Which of 14 crystals of space group P3m1 has an elastic constant C13 of 99.28 GPa, within 3.00 GPa? To answer this, the elastic constant C13 is calculated candidate by candidate at the PET-OMAD-S level using UPET. For each candidate, the formation energy is already available from earlier calculations and is reported below.

| candidate | formation energy (eV/atom) |
|---|---|
| TaNbC2 | −0.6619 |
| Zn2HgTe2Se | −0.3542 |
| AlB2PN2 | −0.6700 |
| AlGa5In2P8 | −0.3432 |
| Al2Ga3InP6 | −0.4031 |
| Y3Sc2InSb6 | −0.8748 |
| Ga2In4As3P3 | −0.2235 |
| Ge11Sn | 0.0254 |
| TaGeSnC | 0.6411 |
| Al6PN5 | −1.1900 |
| CdZnS2 | −0.7002 |
| ZnHg3Se4 | −0.2959 |
| LuYGaN3 | −1.1656 |
| Ga2InBiP2 | −0.1256 |

Previous results for crystals of space group P3m1 reveal an inverse correlation: those with a higher formation energy mostly exhibit a lower elastic constant C13. This informs the order of evaluation.

1. The initial calculation, for CdZnS2, returns an elastic constant C13 of 46.12 GPa.
2. The result is below the target, so Al6PN5, with a lower formation energy of −1.1900 eV/atom, is calculated next and gives 99.90 GPa.

The result agrees with 99.28 GPa within the tolerance, so this crystal is the one sought.